At which strain along a shortest lattice vector under uniaxial stress does ZrHf2Se3S3 (single layer) have a band gap of 0.734 eV, within 0.008 eV? We answer this question with PBEsol calculations in VASP 6.6.1. Only the settings 0, +0.5, +1 and +2 % are open to us for calculations.

At 0 %, our first run yields 0.585 eV. I start at one end of the range, and the result falls short. This leaves settings on one side only. With +0.5 %, the value becomes 0.634 eV.

A linear estimate from the last two points puts the target at about +1.52 %. The closest setting available is +2 %, and it yields 0.736 eV. The result falls within the tolerance, so no further run is needed.